**Tuning the density of states near the Fermi level of ReMoSe4 (P-6m2) by pressure**

For ReMoSe4 (P-6m2), the aim is a density of states near the Fermi level of 0.50 states/eV per atom within 0.01 states/eV per atom, reached by varying the pressure. The runs use PBE+D3(BJ) in VASP. Calculations are available only at the settings 0, 1.5, 3 and 4.5 GPa.

The first run, at 0 GPa, gives 0.56 states/eV per atom.

The value from the first run, made at the end of the available range, is too high. The search accordingly moves to the settings that remain on one side, beginning with 3 GPa, which gives 0.50 states/eV per atom. With the result inside the tolerance, the search is complete after two runs.